**Which of the crystals that contain sulfur comes closest to a target minimum direct gap**

The question is which of 13 crystals that contain sulfur has a minimum direct gap of 1.38 eV, within 0.10 eV. The minimum direct gap is calculated with TPSS in Quantum ESPRESSO, one candidate at a time. The crystal structures had been relaxed with PBEsol before these calculations.

Already known for every crystal is the mean atomic mass, given in the table below.

```
candidate    structure  mean atomic mass (u)
CsAlS2           Fd-3m                 56.00
Cs4Au6S5          P31m                124.92
MgS        zinc blende                 28.18
Al2S3             R-3c                 30.03
ZnS           wurtzite                 48.72
NaS           P6_3/mmc                 27.52
CdS           wurtzite                 72.23
Zn6CdHgS8         P3m1                 60.11
MgS           wurtzite                 28.18
Zn2CdHgS4           Cm                 71.50
BaS2            I4/mmm                 67.15
MgCd3S4           Cmmm                 61.22
CdZnS2           P-4m2                 60.48
```

The choice is guided by a trend seen in earlier results for crystals that contain sulfur: a higher mean atomic mass mostly goes with a smaller minimum direct gap. For ZnS, the first candidate, the calculation gives 2.49 eV. Too high. Moving to a higher mean atomic mass, the next candidate is CdS at 72.23 u, giving 1.42 eV. With that, the search is over, since this crystal meets the target within tolerance.